**Finding the share of Sb replaced by As that gives Al5GaSb6 (Pm) a target formation energy**

We search for the share of Sb replaced by As that brings the formation energy of Al5GaSb6 (Pm) to −0.1313 eV/atom within 0.0100 eV/atom, using PBEsol in GPAW 26.7.0. Runs are available at 0, 16.7, 50, 83.3 and 100 % and at no other setting.

The first run, at 16.7 %, gives −0.1548 eV/atom. The value lies below the target. With only one run, the direction is unclear, so a second run at 50 % follows and gives −0.2366 eV/atom.

Drawing a straight line through the last two results places the target near 7 %. We take 0 %, the nearest setting we can use, and obtain −0.1251 eV/atom. That meets the target of −0.1313 eV/atom within the tolerance, and the search stops after three runs.